Using the unnamed code with HSE06, candidates among 12 crystals of space group Immm are calculated one by one until one has a band gap of 3.26 eV, within 0.20 eV. The crystal structures were relaxed beforehand with PBE. Already available for all candidates is the mean atomic mass:

```
candidate   mean atomic mass (u)
Mg2ZnO3                       27
Zr2TiSe6                      78
Y2AlN3                        41
Lu2YN3                        80
NaLi5MnCl8                    26
Zr2GeO6                       39
TaNbO5                        51
TiGe3O8                       33
YSc2N3                        37
Sc2InN3                       41
TiVW2O8                       50
Mg3Cd2O5                      38
```

Among crystals of space group Immm, a higher mean atomic mass mostly goes with a smaller band gap, according to earlier results. The choice follows this. First candidate: NaLi5MnCl8, with a band gap of 5.49 eV. Since the value is too high, a crystal with a higher mean atomic mass is chosen next. This is TaNbO5, with 51 u, and it gives 3.18 eV. This is the crystal that was looked for, so the search stops here.